The question is which biaxial strain in the (001) plane gives ScN (rock salt) a volume per atom of 11.067 Å³, with a tolerance of 0.030 Å³. PBEsol calculations in Quantum ESPRESSO settle it. The choice is limited to -3, -2, -1 and 0 %, since calculations are possible at these settings and at no others.

The search begins at 0 %, with a result of 11.127 Å³. It is known that stretching a crystal usually gives it more volume. Because the current value is too high, the next run used -1 % and obtained 10.961 Å³. Between the adjacent settings -1 % and 0 % the result crosses 11.067 Å³, but neither lands within the tolerance, so no available setting fits. The nearest result is 11.127 Å³, from 0 %. A straight line through both results meets the target at roughly -0.4 %.